I looked for the thickness of a film with (001) faces at which the ionisation energy of YN (rock salt) reaches 3.183 eV, within 0.003 eV, by calculating it with PBE in Quantum ESPRESSO. Only 4.9, 7.4, 9.8 and 12.3 Å can be used as settings.

The first run, at 7.4 Å, gives 3.175 eV.

The value is too low. Since one run alone does not indicate the direction, I tried 12.3 Å next and obtained 3.220 eV.

Since the results at 7.4 Å and 12.3 Å bracket the target, the next run was at 9.8 Å, between the two. It yields 3.182 eV.

The value is within the tolerance, so the search was complete after three runs.

Below, each run mentioned in the text appears in the order in which I performed it.

```
thickness (Å)  ionisation energy (eV)
7.4                             3.175
12.3                            3.220
9.8                             3.182
```